# Finding the pressure that gives Ge (diamond) a chosen lattice parameter a

For Ge (diamond), the question is at which pressure the lattice parameter a reaches 5.6324 Å, within 0.0020 Å. Calculations with Tersoff in LAMMPS answer it one run at a time. The calculations can only be carried out at a fixed set of settings, namely 0, 0.5, 1 and 2 GPa.

The first run, at 0 GPa, gives 5.6568 Å. It is known that pressure usually shortens the lattice parameters. Because the result obtained so far is too high, the next run uses 1 GPa, and it yields 5.6326 Å. The target of 5.6324 Å has now been reached closely enough, and the search finishes after two runs.